Screening crystals of four elements by formation energy

Here I try to find, out of 12 crystals of four elements, one whose formation energy is −1.9191 eV/atom within 0.1000 eV/atom. Each candidate is calculated separately with SevenNet-0+D3(BJ) in SevenNet.

The table gives the volume per atom of each candidate, taken from earlier calculations.

\begin{tabular}{lrr}
\hline
candidate & structure & volume per atom (Å³) \\
\hline
Sr2HfTiO6 & P4/mmm & 13.0 \\
ScNbPb2O6 & P4/mmm & 13.7 \\
ZnBe2Cd3Se6 & P1 & 23.2 \\
Sc2SiGeO7 & Cm & 12.1 \\
K3NaTe2O8 & P-3m1 & 17.6 \\
Li2GePbSe4 & I-4 & 26.6 \\
Li4GeS2O2 & Cmcm & 13.8 \\
Sc4ZrTi2O12 & R-3 & 11.3 \\
TaIn2SbO8 & Cm & 13.0 \\
La2ScAlO6 & R-3 & 12.0 \\
In4SiSnO10 & Amm2 & 13.5 \\
LaTaSi2O8 & I-4m2 & 11.9 \\
\hline
\end{tabular}

Among crystals of four elements, those with a larger volume per atom have mostly shown a higher formation energy in earlier results. I relied on this when selecting candidates.

For In4SiSnO10, the first candidate, I get −1.8006 eV/atom. Since the value is above the target, I choose TaIn2SbO8, whose volume per atom is smaller at 13.0 Å³. Its result is −1.8866 eV/atom. This crystal meets the target of −1.9191 eV/atom, which ends the search.